Here is how I found the biaxial strain in the (10-10) plane at which HgS (P6_3mc) has a density of 7.658 g/cm³, to within 0.005 g/cm³. All runs were done with PBEsol in VASP. Bear in mind that the calculations can be set up at -1.5, -1, -0.5 and 0 % and at no other settings.

The first setting was −0.5 %, with a result of 7.595 g/cm³. Since the value was too low and stretching a crystal usually lowers its density, the sensible next step was −1.5 %. It gave 7.660 g/cm³. Since this lies within the tolerance, the search was complete after two runs. Exactly 7.658 g/cm³ would lie at about −1.469 %, going by an interpolation between the runs.